This memo describes a search among 11 crystals of space group R3m for a crystal whose minimum direct gap is 0.67 eV, within 0.10 eV. Each candidate is calculated in turn with PBE0 in the unnamed code. Structural relaxation was done in advance with PBE, and these calculations start from the relaxed structures. The known mean atomic mass of all candidates is listed below.

```json
[
  {"candidate": "AlInCdO4", "mean atomic mass (u)": 45},
  {"candidate": "ScInCdO4", "mean atomic mass (u)": 48},
  {"candidate": "ScZnTlO4", "mean atomic mass (u)": 54},
  {"candidate": "ZnAlTlO4", "mean atomic mass (u)": 52},
  {"candidate": "ZnGaTlO4", "mean atomic mass (u)": 58},
  {"candidate": "InAlSb2", "mean atomic mass (u)": 96},
  {"candidate": "Ga3InSb4", "mean atomic mass (u)": 101},
  {"candidate": "MgZn4S5", "mean atomic mass (u)": 45},
  {"candidate": "Al4In3Sb4As3", "mean atomic mass (u)": 83},
  {"candidate": "Ga4As3P", "mean atomic mass (u)": 67},
  {"candidate": "InAlN2", "mean atomic mass (u)": 42}
]
```

Earlier results for crystals of space group R3m show that those with a higher mean atomic mass mostly have a smaller minimum direct gap. This guides the choice of candidates.

1. Starting with ZnAlTlO4, the calculated minimum direct gap is 3.00 eV.
2. The result is above the target. We therefore move to a crystal with a higher mean atomic mass, namely InAlSb2 (96 u), which gives 1.44 eV.
3. Since the value is too high, the next choice is Ga3InSb4, with a higher mean atomic mass of 101 u. The result is 0.63 eV.

This is the crystal the search was looking for.